For TaNbV2O10 (Pm) we seek the biaxial strain in the (100) plane that brings its minimum direct gap to 3.68 eV, allowing a tolerance of 0.03 eV. The calculations are run with HSE06 in VASP 6.6.1. It should be borne in mind that the atomic positions and cell shapes come from a prior relaxation with r2SCAN. It should be borne in mind that the computations are limited to -2.4, -1.2, 0, +1.2 and +2.4 %.

We begin at 0 % and obtain 3.37 eV. Too low so far. To learn which way the value moves, we add a run at +2.4 %, which yields 3.18 eV.

The direction was wrong, so -1.2 %, on the opposite side, comes next, giving 3.53 eV. Drawing a straight line through the two most recent results, we expect the target near -2.7 %. We therefore run at -2.4 %, the closest setting to hand, and obtain 3.69 eV. The value is now close enough to 3.68 eV, and no further runs are needed.